Strain along [0001] under uniaxial stress required for a target mean nearest-neighbour distance in PbTiO3 (R3m)

Calculations with PBEsol, carried out in Quantum ESPRESSO, were used to determine the strain along [0001] under uniaxial stress at which the mean nearest-neighbour distance of PbTiO3 (R3m) equals 1.9908 Å within 0.0007 Å. Calculations are available only at the following settings: -2, -1, 0, +1 and +2 %.

The first run, at −1 %, gives 1.9946 Å. Being too high, the result calls for a second run. With no direction known from one run, +1 % is chosen, giving 1.9882 Å. From the last two points, a linear estimate puts the target at roughly +0.2 %. The nearest setting is 0 %, where the result is 1.9912 Å. As the result falls within the tolerance, the search is complete.

The table below summarises the runs described above, listed in the sequence in which they were made.

| strain (%) | mean nearest-neighbour distance (Å) |
|---|---|
| −1 | 1.9946 |
| 1 | 1.9882 |
| 0 | 1.9912 |